The task is to find, among 12 point defects in crystals that contain selenium, a crystal whose change in volume per atom is 1.15 % within 0.09 %. The calculations use PBE+D3(BJ) in VASP. They are done one candidate at a time. For each candidate, earlier calculations provide the distance to the site's neighbours. These values are collected below.

```
candidate   crystal structure                                                                defect  mean distance to neighbours (Å)
NbMoSe3S                 P3m1                                             I-doped, cell of 24 atoms                             2.73
Hf3TiSe8                 P2/m                                            Br-doped, cell of 24 atoms                             2.77
In6Te3Se2S               P3m1                                            Ga-doped, cell of 48 atoms                             2.57
Ga3InSe2S2               P3m1                                                              8.33% Ge                             2.59
W2Mo2Se3S5               P3m1                                                              11.1% Sb                             2.79
ReMo3Se2S6                 Cm                                                              8.33% Cl                             2.69
Ti2Sn2SeS7               P3m1                                            Bi-doped, cell of 36 atoms                             2.69
NbSeS                    P3m1                                                                25% In                             2.66
Ga4Te2SeS                P3m1                                                              12.5% Si                             2.59
MgAl2Se2S2               R-3m  Cl-doped, −2.4% biaxial strain in the (0001) plane, cell of 28 atoms                             2.63
Sn4Se5S3                   Pm                                            Bi-doped, cell of 24 atoms                             2.94
Zr2SeS3                  P3m1                                                              8.33% As                             2.66
```

Earlier results for point defects in crystals that contain selenium show a trend. Those with a larger distance to the site's neighbours mostly have a larger change in volume per atom. We use this to guide the choice.

We start with Cl-doped MgAl2Se2S2. The result is 0.42 %. Too low. The next choice is Bi-doped Ti2Sn2SeS7, whose distance to the site's neighbours is larger, at 2.69 Å. Its result is 1.17 %. This is the crystal we were looking for. Its result matches the target, 1.15 %.